Which of 16 crystals that contain palladium has a quasiparticle mass enhancement of 3.045, within 0.060? We calculate the quasiparticle mass enhancement with PBEsol+DMFT in w2dynamics 1.1.5 on the bands of Quantum ESPRESSO 7.5, one candidate at a time. Geometry: relaxed with r2SCAN before the calculations shown here. The DMFT results are for the paramagnetic state at 600 K. The table lists the maximum lasting d-shell moment for each candidate. These values come from earlier calculations.

```
candidate              max. lasting moment of a d shell (μB)
Pd3Ru (Cu3Au type)                                     0.953
Pd3Sn7 (Im-3m)                                         0.004
CoNiPd2Si4 (Pm)                                        0.084
TaPd8 (I4/mmm)                                         0.027
PdPt (R-3m)                                            0.096
AgPd2Sn (Heusler)                                      0.015
NiPd2IrSi4 (Pm)                                        0.025
AuPd3 (Cmmm)                                           0.123
SrPd2O6 (P-31m)                                        0.137
NiPdO2 (R-3m)                                          1.068
PdPt3Si4 (Pm)                                          0.011
PdPtSi (half-Heusler)                                  0.000
PdSn2 (fluorite)                                       0.009
CuPd2 (I4/mmm)                                         0.066
Co6NiPd (Pmm2)                                         0.963
Pd2Mo (Immm)                                           0.173
```

Earlier results for crystals that contain palladium give a useful rule. A larger maximum lasting d-shell moment mostly comes with a larger quasiparticle mass enhancement. So the maximum lasting d-shell moment guides the choice.

We start with AuPd3. The result is 1.213. Below the target. Next candidate: NiPdO2, with a larger maximum lasting d-shell moment of 1.068 μB. Result: 3.082. The target of 3.045 is met by NiPdO2, with 3.082.